# Searching crystals of space group P3m1 that contain nitrogen for a given minimum optical phonon frequency

Question: which of 14 crystals of space group P3m1 that contain nitrogen has a minimum optical phonon frequency of 168 cm⁻¹, within 6 cm⁻¹? The minimum optical phonon frequency is calculated with PBEsol in VASP 6.6.1, one candidate at a time.

Each candidate's bulk modulus, as found in earlier calculations, is given in the table.

<table>
<tr><th>candidate</th><th>bulk modulus (GPa)</th></tr>
<tr><td>AlGa2P2N</td><td>98</td></tr>
<tr><td>Al2GaAsN2</td><td>123</td></tr>
<tr><td>VWCN</td><td>369</td></tr>
<tr><td>ZrNbN</td><td>213</td></tr>
<tr><td>AlInSbN</td><td>71</td></tr>
<tr><td>Y2GaN3</td><td>123</td></tr>
<tr><td>TiTaN</td><td>247</td></tr>
<tr><td>TaVN</td><td>266</td></tr>
<tr><td>LaAlInN3</td><td>163</td></tr>
<tr><td>TaMo2CN2</td><td>367</td></tr>
<tr><td>B3P2N</td><td>198</td></tr>
<tr><td>Sc3Ga2InN6</td><td>213</td></tr>
<tr><td>Hf2TaC2N</td><td>288</td></tr>
<tr><td>Sc3Al2InN6</td><td>218</td></tr>
</table>

Earlier results for crystals of space group P3m1 that contain nitrogen show that those with a higher bulk modulus mostly have a higher minimum optical phonon frequency. This guides the choice.

The search starts with Al2GaAsN2, which gives 69 cm⁻¹. The result is below the target. A higher bulk modulus is needed, so TaVN (266 GPa) comes next and gives 169 cm⁻¹. This matches the target of 168 cm⁻¹, so this crystal is the one sought. The search ends after two runs.